The aim is a mean nearest-neighbour distance of 2.8893 Å (tolerance 0.0020 Å) for Bi2Se3 (R-3m), to be reached by adjusting the biaxial strain in the (0001) plane. All runs are carried out with VASP 6.6.1 at the PBE+D3(BJ) level. Runs are limited to the following settings: -2, -1, 0, +1 and +2 %.

A first calculation is made at 0 %, with the result 2.9055 Å. Because stretching a crystal usually moves its atoms apart, a value that is too high indicates on which side the search should continue. Accordingly, -1 % is tried next, and 2.8974 Å is obtained.

A linear estimate from the last two results places the target near -2.0 %. The closest setting available is -2 %, which yields 2.8893 Å. Agreement with the target within the tolerance is reached, and the search is closed, three runs having been made.

The calculations referred to above are collected in the table that follows, listed in sequence.

```
strain (%)  mean nearest-neighbour distance (Å)
0                                        2.9055
-1                                       2.8974
-2                                       2.8893
```